Which of 14 sheets that contain gallium has a band gap of 1.280 eV, within 0.060 eV? We calculate the band gap with LDA in GPAW, one candidate at a time.

From earlier calculations, the candidates have the following mean nearest-neighbour distances:

| candidate | form | mean nearest-neighbour distance (Å) |
|---|---|---|
| GaTe | 2 layers | 2.523 |
| GaSnBiSe4 | single layer | 2.750 |
| Ga8Te3SeS4 | single layer | 2.427 |
| Ga3SbSe6 | single layer | 2.450 |
| Ga2TeSe | single layer | 2.476 |
| GaInSe3 | single layer | 2.564 |
| Ga4TeSe2S | single layer | 2.416 |
| GaSe | parallel, Se over Ga | 2.429 |
| GaSnBiTe4 | single layer | 2.940 |
| Ga2TeS | single layer | 2.444 |
| GaBCO | single layer | 1.758 |
| GaSbTe2Se | single layer | 2.766 |
| GaSnSbTe4 | single layer | 2.918 |
| GaP | single layer | 2.244 |

Earlier results for sheets that contain gallium show a trend: as the mean nearest-neighbour distance grows, the band gap mostly falls. This trend steers the choice of the next candidate. The first candidate is Ga8Te3SeS4, with a band gap of 1.148 eV. The value is too low. Next comes GaP, with a smaller mean nearest-neighbour distance of 2.244 Å, and it gives 1.278 eV. This is the crystal sought. The search takes two runs in all.